For YScAl2N4 (Pmm2), the aim is a band gap of 0.668 eV, within 0.006 eV. The strain along [100] under uniaxial stress is varied, and each setting is calculated with PBEsol in VASP 6.6.1. The accessible settings are limited to -4.5, -3, -1.5 and 0 %.

At 0 %, the first calculation gives 0.708 eV. The first run used an extreme setting, and its value was too high. Only settings on one side therefore remain. The next run uses −1.5 %. It gives 0.669 eV. This lies within the tolerance of the target, and the search ends.